The aim is to find, among 13 crystals of space group R3m, one with an effective hole mass of 0.89 mₑ ± 0.03 mₑ. Candidates are calculated one by one with PBE in VASP 6.6.1. The band gap of each candidate is known from earlier calculations:

```
candidate    band gap (eV)
NbCu3SeS3            1.567
Al4In3As3P4          0.770
Zn4SnTeSe4           0.660
SrCaBr3Cl            4.298
Mg2Zn5O7             1.079
NaYTeSe              1.285
TaCu3SeS3            1.819
Mg3PbTe2Se2          0.641
KNaLi2I2Cl2          3.428
KAgIBr               2.125
Y2Sc2InN5            0.623
AlGa4P5              1.624
VCu3SeS3             0.941
```

Earlier data on crystals of space group R3m show a trend. A larger band gap mostly comes with a larger effective hole mass.

The search begins with KNaLi2I2Cl2. The calculated effective hole mass is 0.82 mₑ.

This is too low. A crystal with a larger band gap is next: SrCaBr3Cl, with 4.298 eV. It gives 0.91 mₑ.

That is within the tolerance, so this crystal is the one sought. The search took two runs.